Tuning the mean nearest-neighbour distance of WSiC2 (P3m1) by pressure

The question is at which pressure the mean nearest-neighbour distance of WSiC2 (P3m1) comes to 1.909 Å to within 0.004 Å. It is answered by calculations with PBEsol in VASP. Calculations can be carried out at the following settings only: 0, 4, 8 and 16 GPa.

The first run is made at 8 GPa and gives 1.920 Å.

The current result is too high. It is known that pressure usually brings the atoms closer together, so the search moves to 16 GPa, where the value is 1.902 Å.

At this point the search stops without success. The results for the adjacent settings 8 GPa and 16 GPa lie on either side of the target of 1.909 Å, but neither is within the tolerance. Setting 16 GPa is the closer, with 1.902 Å. Drawing a straight line between the two results gives about 12.9 GPa for the target.